# Finding a crystal with a chosen Young's modulus among crystals of space group Pm-3m

Goal: a Young's modulus of 46 GPa, within 6 GPa, among 11 crystals of space group Pm-3m. Method: PET-OMAD-S in UPET 0.3.1, applied to one candidate after another.

The mean nearest-neighbour distance of every candidate is known from earlier calculations. Here they are.

```
candidate  mean nearest-neighbour distance (Å)
Sb                                        3.06
Ba4SeS3                                   3.20
La3YS4                                    2.86
Si4GeSn3                                  2.75
Rb3LiI4                                   3.54
Ba3SrTe4                                  3.44
Sc3GaGe                                   2.68
Sc3GaC                                    2.40
S                                         2.53
Sc3GaSi                                   2.66
GaIn3N4                                   2.29
```

Among crystals of space group Pm-3m, a larger mean nearest-neighbour distance mostly goes with a lower Young's modulus. Earlier results show this. It guides which candidate to try next.

Starting with Sc3GaGe, we obtain 99 GPa.

Too high. The next choice is Sb, whose mean nearest-neighbour distance is larger, at 3.06 Å. Its result is 79 GPa.

We are above the target. We pick a crystal with a larger mean nearest-neighbour distance. That is Ba4SeS3, with 3.20 Å, and it gives 60 GPa.

Drawing a straight line through the last two results gives about 3.30 Å for the mean nearest-neighbour distance. Of those left, Ba3SrTe4 (3.44 Å) is nearest: 43 GPa.

This is the crystal we wanted. No further candidates are needed.